Target: volume per atom of 21.79 Å³ (tolerance 0.80 Å³). Candidates: 12 crystals of space group P3m1. Method: CHGNet 0.3.0, the chgnet package, one candidate per run. Known values of mean atomic mass for all candidates:

\begin{tabular}{lr}
\hline
candidate & mean atomic mass (u) \\
\hline
GaInSbAs & 95 \\
Zn3HgS4 & 66 \\
MgCo2O3 & 32 \\
Ce2YScO6 & 51 \\
GeSn4C3 & 73 \\
Y2AlInN4 & 47 \\
Al2GaAs3 & 58 \\
Al2GaN3 & 28 \\
Al2GaP3 & 36 \\
In2PN & 69 \\
Al2BN3 & 18 \\
InAlSb2 & 96 \\
\hline
\end{tabular}

In earlier results for crystals of space group P3m1, mean atomic mass and volume per atom mostly rise together: a higher mean atomic mass means a larger volume per atom. This informs which candidate is tried.

For Al2GaN3, the first candidate, the calculation gives 10.97 Å³. The value is too low. Zn3HgS4, whose mean atomic mass is higher at 66 u, is calculated next and gives 21.82 Å³. This is the crystal being searched for, and the search ends.